## The net spin moment per atom of crystals of space group P4/mmm that contain zinc: a search for a set value

We search among 11 crystals of space group P4/mmm that contain zinc for one with a net spin moment per atom of 0.40 μB. A difference of 0.05 μB is allowed. Each candidate is calculated in turn with PBEsol in GPAW 26.7.0.

The table shows the mean nearest-neighbour distance for each candidate. These values come from earlier calculations.

| candidate | mean nearest-neighbour distance (Å) |
|---|---|
| MnZnTe2 | 2.81 |
| La2VZnO6 | 2.06 |
| Mn2ZnAl | 2.59 |
| Zn2FeW | 2.61 |
| ScVZn2 | 2.69 |
| Mn3Zn5Ag2 | 2.63 |
| MnZn2Au | 2.64 |
| LaMnZn2 | 2.76 |
| Mn3Zn4Fe | 2.59 |
| VZn2Ge | 2.63 |
| TiZnAu6 | 2.83 |

Earlier results for crystals of space group P4/mmm that contain zinc show a pattern. Those with a larger mean nearest-neighbour distance mostly have a smaller net spin moment per atom. We use this to choose the next candidate. First we calculate MnZnTe2. Its net spin moment per atom is 0.00 μB. The value is below the target. Next comes Mn3Zn5Ag2, whose mean nearest-neighbour distance is smaller at 2.63 Å. The result is 0.82 μB. The straight line through the last two results reaches the target at a mean nearest-neighbour distance of about 2.72 Å, and ScVZn2 (2.69 Å) is closest among those left. It gives 0.39 μB. The result is close enough to 0.40 μB, and the search stops here.